### Search of crystals that contain arsenic for a crystal of given effective hole mass

I search 14 crystals that contain arsenic for an effective hole mass of 0.217 mₑ ± 0.020 mₑ, calculating one candidate after another with PBE in CP2K 2026.2. The table below lists the band gap of every candidate, taken from earlier calculations.

| candidate | structure | band gap (eV) |
|---|---|---|
| MgHfAs2 | I-42d | 1.22 |
| Al4As3P | Amm2 | 1.50 |
| AlIn2AsP2 | P3m1 | 0.42 |
| BaCdAsF | P4/nmm | 1.08 |
| Al3InAs4 | P-43m | 1.13 |
| Al2GaB3As6 | Cm | 0.33 |
| Al3In3SbAs2P3 | Cm | 0.54 |
| Al3In2SbAs4 | Cm | 0.48 |
| Y2Si3As4O3 | P-42_1m | 0.91 |
| AlGa4As5 | Cm | 0.40 |
| AlGa2As2P | I-4m2 | 1.02 |
| AlGa2As2P | Imm2 | 1.00 |
| Al2SbAs | C222 | 1.20 |
| Al2In3As4P | Cm | 0.46 |

Among crystals that contain arsenic, a larger band gap has mostly gone with a larger effective hole mass in earlier results. This guides which candidate I try next.

The search begins with Al4As3P, with an effective hole mass of 0.252 mₑ. The result is above the target. Next is MgHfAs2, whose band gap is smaller at 1.22 eV. It gives 1.330 mₑ. The result of MgHfAs2 moved away from the target, against the rule of thumb, so the band gap is not all that counts. Since the result is above the target, I picked Al2GaB3As6, whose band gap is smaller, at 0.33 eV. It came out at 0.222 mₑ. The result is close enough to 0.217 mₑ. I take this crystal as the answer.